Screening of crystals that contain aluminium for a target band gap

Which of 10 crystals that contain aluminium has a band gap of 2.06 eV, within 0.20 eV, is determined by calculating the band gap for one candidate at a time with vdW-DF2 in SIESTA 5.4.2. All structures had previously been relaxed using PBE. The mean atomic mass is already known for each candidate and is listed below.

```
candidate,mean atomic mass (u)
KAlH4 (I-4m2),11.7
Al2SiO5 (Pnnm),20.3
AlPtW6 (Pm-3),165.6
AlGaIn2O6 (R3),42.2
Y2Al3BN6 (P3m1),29.5
TiAl4Mo (F222),42.0
Al5GaSb6 (Cm),77.9
TaAl2Ni (I-4m2),73.4
Al3CoNiPt (P4mm),65.6
Sr5Al9 (R-3m),48.6
```

Among crystals that contain aluminium, a higher mean atomic mass has mostly gone with a smaller band gap in earlier results. The choice of candidate is guided by this. A value of 0.00 eV is calculated for the first candidate, AlPtW6. As the last value lies below the target, Al5GaSb6, with a lower mean atomic mass of 77.9 u, follows. It yields 0.84 eV. With the result too low, Sr5Al9 is calculated next, as its mean atomic mass of 48.6 u is lower. The value obtained is 0.00 eV. A step away from the target is seen for Sr5Al9, against the rule of thumb. The mean atomic mass is thus not all that matters. The search is resumed. A lower mean atomic mass is sought because the last value is too low. The candidate KAlH4 (11.7 u) is taken and gives 3.99 eV. The last two results, joined by a straight line, point to a mean atomic mass of about 29.5 u. The candidate Y2Al3BN6, with 29.5 u, lies closest and gives 2.04 eV. The crystal sought is thereby found, and no further candidates are examined.